Pt (fcc): adjusting pressure to reach a set volume per atom

Runs with PBE in the unnamed code search for the pressure that brings the volume per atom of Pt (fcc) to 15.78 Å³, within 0.03 Å³. At -2, -1, 0, 0.9, 2.1, 4.5, 9, 15, 22.5 and 30 GPa a run is possible, and at no other setting.

A first calculation at 22.5 GPa returns 14.53 Å³. Because pressure lowers the volume per atom, a value that is too low calls for a move toward 4.5 GPa. There the result is 15.38 Å³. From the last two runs, a linear estimate gives roughly -3.97 GPa. -2 GPa is the nearest setting on offer, and it yields 15.78 Å³. Here the search ends, since the result is within the tolerance.